The task is to pick out, among 11 crystals of three elements, one with a net spin moment per atom of 1.61 μB, within 0.05 μB. Each candidate is calculated in turn with revPBE in GPAW 26.7.0. The crystal structures used here had previously been brought to equilibrium with PBE. The table below gathers the density of states near the Fermi level of each candidate, taken from earlier calculations.

```
candidate          DOS within 0.2 eV of the Fermi level (states/eV per atom)
MnCoPd2 (Pmmm)                                                           0.8
Fe6PtGe (P4/mmm)                                                         0.8
MnAlAu2 (Heusler)                                                        0.4
CoNiO2 (R-3m)                                                            0.7
Fe3CoB4 (Pm)                                                             0.7
MnFe3B4 (Pm)                                                             0.6
MnCrP2 (P-3m1)                                                           0.6
InFe2Co (P4/mmm)                                                         0.8
AlFe2Co (P4/mmm)                                                         0.8
FeCoB2 (Amm2)                                                            0.6
GaFe2Co (P4/mmm)                                                         0.7
```

For crystals of three elements, previous calculations show that those with a higher density of states near the Fermi level usually also have a larger net spin moment per atom, and the search makes use of this trend.

The calculation begins with FeCoB2 and returns 0.21 μB. The value lies below the target. A higher density of states near the Fermi level is needed, and MnCoPd2, with 0.8 states/eV per atom, gives 1.59 μB. The result sits close enough to the target to settle the matter, and the search ends with this crystal after two runs.